Adjusting the longitudinal speed of sound of ZrN (rock salt) by varying the pressure

Our question concerns ZrN (rock salt): for which pressure is its longitudinal speed of sound equal to 8.30 km/s, within a tolerance of 0.03 km/s? We answer it by calculation, using VASP 6.6.1 with PBEsol. Only the settings 0, 2.5, 5 and 10 GPa are available for the calculations.

Our starting point is 0 GPa, which gives 8.06 km/s. With the first run at an end of the range and its result too low, the remaining candidates lie on one side. 5 GPa is run next and gives 8.24 km/s. Since the last step brought us closer without reaching the target, we continue in the same direction to 10 GPa. The result is 8.41 km/s. At this stage we have tried the neighbouring settings 5 GPa and 10 GPa. The target of 8.30 km/s lies between their results, but neither falls within the tolerance, so the search stops here. The nearest result belongs to 5 GPa and equals 8.24 km/s. A linear estimate places the target at roughly 6.8 GPa.